The aim here is to find the biaxial strain in the (11-20) plane at which the volume per atom of Al2CS (P3m1) reaches 15.11 Å³, to within 0.03 Å³. This was done with calculations using PBEsol+D3 in SIESTA. In practice, runs were possible at the following settings and no others: -2.4, -1.6, -0.8 and 0 %.

A first run was made at 0 %, and the result is 15.29 Å³. It is known that stretching a crystal usually gives it more volume. As the result up to this point was too high, this pointed towards -0.8 %, which gave 15.10 Å³.

The run at -0.8 % gives 15.10 Å³, close enough to 15.11 Å³, and the search stopped here after two runs. Interpolation between the runs places exactly 15.11 Å³ at about -0.758 %.